Which of 14 crystals that contain niobium has a mean nearest-neighbour distance of 2.0592 Å, within 0.0300 Å? The mean nearest-neighbour distance is calculated for one candidate at a time, with SevenNet-0 in SevenNet 0.13.0. The table below gives the known mean atomic mass of every candidate.

```
candidate      structure  mean atomic mass (u)
Nb2GaInO8             P2                 41.53
Ca2LaNbO6           Pmm2                 40.80
HfNbIr6            Fm-3m                178.09
NbC          zinc blende                 52.46
Nb6AlGa             Pm-3                 81.77
Sr2NbBiO6           Amm2                 57.31
Li2TaNbP2F2        P-6m2                 48.46
TaNbN2             P-6m2                 75.47
Nb2O5               P2/m                 37.97
Ta2NbVO8            C222                 52.81
TaNbW2            P4/mmm                160.38
NbV5Pt2            P-4m2                 92.22
ZrTaNbO6            P3m1                 51.23
HfNbPb2O6         P4/mmm                 78.18
```

Among crystals that contain niobium, a higher mean atomic mass mostly goes with a larger mean nearest-neighbour distance, according to earlier results. The search made use of this.

The search begins with NbV5Pt2, which gives 2.4012 Å. The result is above the target. So the next candidate has a lower mean atomic mass: Nb2GaInO8, at 41.53 u. It gives 1.9578 Å. The last two results define a straight line. It reaches the target near a mean atomic mass of 53.12 u. Ta2NbVO8, with 52.81 u, is closest. It yields 2.0082 Å. A straight line through the two latest results points to a mean atomic mass near 64.22 u. Sr2NbBiO6 has a mean atomic mass of 57.31 u, the closest among those left. The result is 2.0514 Å. This crystal is the one sought. The search needed four runs in total.